### Target maximum atomic spin moment: a search through films that contain aluminium

Aim of this series: pick out, from 8 films that contain aluminium, a crystal with a maximum atomic spin moment of 1.6 μB within 0.1 μB, calculating one candidate at a time with PBE in Quantum ESPRESSO 7.5.

The density of states near the Fermi level of each candidate was already known from earlier calculations:

| candidate | crystal structure | film | DOS within 0.2 eV of the Fermi level (states/eV per atom) |
|---|---|---|---|
| Ti5Al3Co2(110) | – | 10 Å, Co at the surface | 1.25 |
| Mn3Cr2Al5Ge5(100) | – | 10 Å, Cr at the surface | 0.53 |
| Al3Ni2Pt2Ru3(11-20) | – | 8 Å, Ru at the surface | 0.78 |
| Mn2ZnAl(110) | P4/mmm | 3.9 Å | 0.90 |
| Ti3Al2Cu(001) | P2/m | 6.8 Å | 1.34 |
| Al3Co5Pt2(110) | – | 10 Å, Pt at the surface | 1.02 |
| MnAlCoCu(110) | P4mm | 8.3 Å | 0.57 |
| AlFeRh2(110) | – | 8 Å, Fe at the surface | 0.66 |

Earlier results for films that contain aluminium showed that those with a higher density of states near the Fermi level mostly had a smaller maximum atomic spin moment. This guided the choice of candidates.

The first crystal calculated was Ti5Al3Co2(110), with a result of 0.6 μB. The last result was below the target. Next was Al3Co5Pt2(110), chosen for its lower density of states near the Fermi level of 1.02 states/eV per atom, and it gave 1.6 μB. That matched the target of 1.6 μB within the tolerance, and the search among crystals stopped here.